## Searching films with (11-20) faces for a wanted ionisation energy

The question is which of 9 films with (11-20) faces has an ionisation energy of 5.86 eV, within 0.05 eV. The ionisation energy is calculated for one candidate at a time with LDA in CP2K 2026.2. These calculations start from structures relaxed earlier with PBE. The following table shows the band gap of the candidates, as obtained in earlier calculations.

```
candidate,crystal structure,film,band gap (eV)
ScGaO3(11-20),R-3,10.4 Å,2.936
MgZnO2(11-20),P3m1,9.9 Å,1.879
Ga5As3P2(11-20),R3m,8.0 Å,1.079
Si2Ge3Sn(11-20),P3m1,"4.1 Å, H-capped",1.913
Sn2TeSe(11-20),R-3m,8.8 Å,0.660
Al5SbAs3P(11-20),R3m,4.1 Å,1.893
Al4GaSb2As3(11-20),R3m,4.2 Å,1.653
MgZnSe2(11-20),R3m,4.1 Å,2.657
CdSnTe3(11-20),R3m,8.7 Å,0.683
```

Earlier results for films with (11-20) faces show that those with a larger band gap mostly have a higher ionisation energy. This guides the choice of the next candidate. Starting with Ga5As3P2(11-20), the ionisation energy is 5.20 eV. The result is below the target. I turn to a crystal with a larger band gap, MgZnO2(11-20) (1.879 eV), which gives 6.08 eV. The last two results, on a straight line, call for a band gap near 1.679 eV. Al4GaSb2As3(11-20) comes closest with 1.653 eV and gives 5.47 eV. Summary after three runs: the search found no crystal. With 5.86 eV as the target, the search rule and the results in hand place the wanted band gap between 1.653 eV and 1.879 eV, and no remaining candidate has a value there. The closest result was 6.08 eV, for MgZnO2(11-20).